The aim was to find which of 11 films with (001) faces had an ionisation energy of 5.1 eV, within 0.1 eV. The ionisation energy was calculated for one candidate at a time with LDA in SIESTA. All structures were taken from prior relaxations with r2SCAN. Each candidate's band gap, as obtained in earlier calculations, is given in the following table.

| candidate | crystal structure | film | band gap (eV) |
|---|---|---|---|
| Na3SbS4(001) | I-43m | 14.2 Å | 1.957 |
| TiO2(001) | rutile | 5.9 Å | 2.622 |
| MgTe(001) | rock salt | 14.9 Å | 0.331 |
| Ge2SnO6(001) | C2/c | 5.3 Å | 1.272 |
| YNbO4(001) | P2/c | 7.9 Å | 3.490 |
| In2O3(001) | C2/m | 13.2 Å | 0.612 |
| KTcO4(001) | I4_1/a | 6.3 Å | 3.466 |
| MgHf2O5(001) | Cmcm | 5.2 Å | 3.374 |
| Al4GeO8(001) | C2/m | 22.7 Å | 2.049 |
| Si3Sn(001) | Cmcm | 8.0 Å, H-capped | 1.113 |
| LiNbO3(001) | C2/c | 19.6 Å | 2.630 |

The choice of candidates followed a trend seen in earlier results for films with (001) faces: where the band gap was larger, the ionisation energy was mostly higher as well. The first candidate was YNbO4(001), with a calculated ionisation energy of 7.3 eV. Above target, so the search moved to a smaller band gap: In2O3(001) (0.612 eV) gave 6.7 eV. The result lay above the target. The next candidate, MgTe(001), had a smaller band gap (0.331 eV) and gave 5.1 eV. This was the crystal sought, and the search for 5.1 eV ended after three runs.